## The ionisation energy of films with (100) faces and the search for a target value

We searched 11 films with (100) faces for one with an ionisation energy of 7.2 eV, within 0.1 eV. Each candidate was calculated in turn with LDA in SIESTA. Before these calculations, the structures were relaxed with PBE.

Earlier calculations provide the band gap for all candidates. The table lists them.

```
candidate,crystal structure,film,band gap (eV)
Al2GaInN4(100),I-4,11.5 Å,0.4
Ge4Se5S3(100),C2,5.1 Å,0.7
YZnAsO(100),P4/nmm,7.9 Å,1.2
HfO2(100),Pca2_1,13.2 Å,4.0
Li3PS4(100),I-42m,5.6 Å,2.5
GaAlAs2(100),P-4m2,14.3 Å,0.8
In5Sb2As3(100),Imm2,9.0 Å,0.7
AlIn2N3(100),Cmc2_1,5.1 Å,0.3
TiWO5(100),Pmn2_1,3.8 Å,2.6
CdSiO3(100),C2/m,6.7 Å,2.2
Si3Ge2C(100),Imm2,3.6 Å,0.8
```

The choice of candidates followed a trend from earlier results for films with (100) faces. In these, the band gap and the ionisation energy mostly rise together.

We began with YZnAsO(100), which gives 3.7 eV. To raise the result, we chose HfO2(100), whose band gap is larger (4.0 eV). This gives 7.2 eV. This crystal meets the target of 7.2 eV, and the search ends.